### Search for the share of Se replaced by S that yields a target density in GeSnSe4 (P2/m)

For GeSnSe4 (P2/m), the share of Se replaced by S yielding a density of 5.10 g/cm³ to within 0.08 g/cm³ is sought. PBE+D3(BJ) calculations with VASP are used for this purpose. Only the settings 0, 25, 50, 75 and 100 % were accessible to the calculations.

At 25 %, a value of 5.52 g/cm³ is obtained.

A value above the target is obtained, so a second point is required to establish the trend. At 50 %, 5.05 g/cm³ results.

The tolerance is therefore satisfied, and the search was completed after two runs.

Interpolation between the runs places a value of exactly 5.10 g/cm³ at about 47.3 %.